My target is a minimum optical phonon frequency of 71.1 cm⁻¹ for InP (wurtzite), with a tolerance of 0.5 cm⁻¹. I vary the strain along [11-20] under uniaxial stress and calculate each setting with Vashishta in LAMMPS. I have set up calculations at -2.4, -1.6, -0.8 and 0 % only. Settings between these values are not possible.

My first calculation was at 0 %. The result is 78.6 cm⁻¹. Since the first value, taken at one end of the available settings, was too high, the remaining candidates all lie on a single side. Next comes -0.8 %, and it gives 75.8 cm⁻¹. A straight line through the last two runs reaches the target at about -2.14 %. The nearest available setting is -2.4 %, which gives 67.9 cm⁻¹. Fitting a line to the last two runs puts the target at about -1.75 %, so I went to -1.6 % as the nearest setting. It gives 71.0 cm⁻¹. That result, 71.0 cm⁻¹ at -1.6 %, is close enough to 71.1 cm⁻¹, and the search ends here after four runs.